Goal: find one of 10 crystals of space group P1 with a band gap of 0.822 eV, within 0.100 eV. Candidates are calculated one by one with PBEsol in VASP 6.6.1.

The table lists the formation energy of each candidate from earlier calculations.

| candidate | formation energy (eV/atom) |
|---|---|
| Na2CaZrO4 | -2.72 |
| TaNbN | -1.09 |
| K4ZnCd3O6 | -1.23 |
| TaNbP2 | -1.06 |
| Pd4Te3Se4S | -0.28 |
| Zn2CdSe2S | -0.65 |
| Ga2CdSe4 | -0.56 |
| Ga4Te5Se | -0.31 |
| La8SeS7O4 | -2.72 |
| Th2Pb2IBr11 | -1.51 |

In earlier results for crystals of space group P1, the formation energy and the band gap mostly move in opposite directions. A higher formation energy points to a smaller band gap. This guides the search. The first candidate is Ga4Te5Se. Its band gap comes out as 0.656 eV. Below the target, so we move to a lower formation energy. Ga2CdSe4 has -0.56 eV/atom and gives 0.613 eV. The result for Ga2CdSe4 moved away from the target, against the rule of thumb. So formation energy is not all that counts. The search goes on. Since the value fell short of the target, TaNbP2 was chosen for its lower formation energy of -1.06 eV/atom. The result was 0.000 eV. The result for TaNbP2 does not follow the rule of thumb. So formation energy does not explain everything. The search continues. Since we're below the target, we try Th2Pb2IBr11, with its lower formation energy of -1.51 eV/atom. It gives 2.932 eV. Linear estimate: a formation energy of about -1.19 eV/atom. Nearest remaining candidate: K4ZnCd3O6 (-1.23 eV/atom). Result: 0.763 eV. This is the crystal the search looked for.